Share of S replaced by Se required for a chosen formation energy in VWS4 (single layer)

At what share of S replaced by Se does the formation energy of VWS4 (single layer) reach -0.741 eV/atom, within 0.010 eV/atom? We answer this with r2SCAN calculations in the unnamed plane-wave code. The settings open to us are limited to 0, 25, 50, 75 and 100 %.

At 0 % the result is -0.944 eV/atom. The opening run used the end setting and fell short. Only one side of the range is left to try, so the next run uses 25 %, giving -0.873 eV/atom. From the last two runs, a linear estimate gives roughly 71 %. The run at 75 %, the closest available, yields -0.734 eV/atom. Close enough to -0.741 eV/atom, so the search is complete.